Using GFN1-xTB in tblite 0.8.0, we search for the pressure that gives W3MoSe8 (Pmm2) a volume per atom of 18.152 Å³, within 0.080 Å³. At settings other than 0, 1.5, 3 and 6 GPa, no runs could be done.

The search begins at 0 GPa, and the result there is 19.046 Å³. Up to this point the value was too high. It is known that pressure lowers the volume per atom, so the search moved to 1.5 GPa and obtained 18.519 Å³. From a straight line through the last two runs, the target should be reached near 2.5 GPa. The run at 3 GPa, the nearest available setting, gives 18.105 Å³. This meets the target within the tolerance, which ended the search.